Sought here is the strain along [1-100] under uniaxial stress that gives ZrS2 (CdI2 type) a volume per atom of 22.84 Å³ within 0.01 Å³. The values come from r2SCAN+D3(BJ) in VASP. At settings other than 0, +0.5, +1 and +1.5 %, no runs can be done.

Starting at 0 % yields 22.69 Å³. So far the result is too low. Because stretching a crystal usually gives it more volume, the search turns to +1 %. The run there gives 22.84 Å³. This falls within the tolerance, so the search for 22.84 Å³ ends with two runs.